**Finding the biaxial strain in the (001) plane that gives ZnSe (zinc blende) a target mean nearest-neighbour distance**

We determine the biaxial strain in the (001) plane at which ZnSe (zinc blende) has a mean nearest-neighbour distance of 2.4677 Å. The tolerance is 0.0010 Å. Calculations use PET-MAD-S 1.6 as implemented in UPET. Calculations are available only at 0, +0.75, +1.5 and +2.25 %.

The initial setting is 0 %. It yields 2.4532 Å. The result to date is too low. The next step follows from the fact that stretching a crystal usually moves its atoms apart. Setting +1.5 % gives 2.4646 Å. Fitting a straight line to the last two points gives roughly +1.91 %. The nearest setting we can use is +2.25 %. It returns 2.4703 Å. The closest result, 2.4703 Å, comes from +2.25 %. It still lies outside the tolerance. The target of 2.4677 Å lies between the results of the neighbouring settings +1.5 % and +2.25 %. A linear interpolation between them gives about +1.91 %. No setting therefore satisfies the target.

The following table records each run in the sequence in which it was carried out.

| strain (%) | mean nearest-neighbour distance (Å) |
|---|---|
| 0 | 2.4532 |
| 1.5 | 2.4646 |
| 2.25 | 2.4703 |